The question was at which biaxial strain in the (0001) plane the maximum zone-centre phonon frequency without LO shift of BiTeCl (P6_3mc) would reach 209 cm⁻¹, within 1 cm⁻¹, and we answered it with revPBE+D3(BJ) calculations in CP2K 2026.2. Only the settings -1, 0, +1 and +2 % are admissible for the calculations.

To begin with we ran at +2 %, and the result was 198 cm⁻¹. That first run, at the outermost setting, gave a value that was too low. Nothing lay past it, so we went the other way to +1 %, and the result was 201 cm⁻¹.

A straight line through the last two runs reached the target at about -1.7 %. The nearest setting available was -1 %, and it gave 209 cm⁻¹. So we had hit the target within the tolerance and stopped.

For reference, this is every run we made, listed in the order we made them.

```
strain (%)	max. phonon at Γ, no LO shift (cm⁻¹)
2	198
1	201
-1	209
```